The task is to find the thickness of a film with (100) faces at which GeO2 (rutile) has an electron affinity of 5.731 eV, within 0.020 eV. I use PBE calculations in GPAW 26.7.0 for it. The geometries are those relaxed with PBEsol, a separate step with another method. Keep in mind that the setup allows 4.4, 6.6, 8.9 and 11.1 Å and nothing else.

The first run, at 11.1 Å, gives 6.213 eV.

The first run was made at an extreme of the available settings, and the value obtained was too high. Only the settings on one side therefore remain, and 6.6 Å is taken next. It gives 5.953 eV.

That is the right direction, but not yet far enough. At 4.4 Å, further on, I get 5.739 eV.

This lies within the tolerance, so I stop the search.